## Adjusting share of In replaced by Al to reach a specified band gap in ScIn3O6 (R3)

Which share of In replaced by Al gives ScIn3O6 (R3) a band gap of 2.6 eV, to within 0.2 eV? This is determined by calculations with PBEsol in GPAW. No settings other than 0, 33.3, 66.7 and 100 % can be run.

At 66.7 %, the result is 3.5 eV. This is above the target. One run does not show which way to go, so a second run is made at 0 %. It gives 2.2 eV. The last two results, joined by a straight line, reach the target at about 21 %. At 33.3 %, the nearest available setting, the result is 2.7 eV. This meets the target: 33.3 % gives 2.7 eV.